At what biaxial strain in the (110) plane does the in-plane stress of AlPt3 (Cu3Au type) reach 3.97 GPa, to within 0.40 GPa? We answer this with calculations using SevenNet-0 in SevenNet 0.13.0. Runs are available only at -1.6, -0.8, +0.8 and +1.6 %, and no intermediate settings may be used.

Our first run is made at +0.8 %, and it gives 1.92 GPa. At this stage the value is too low. It is known that more stretching needs more tensile stress, and so the setting +1.6 % should bring the value closer to the target. The run gives 3.93 GPa. Since this is close enough to the target of 3.97 GPa, no further runs are needed.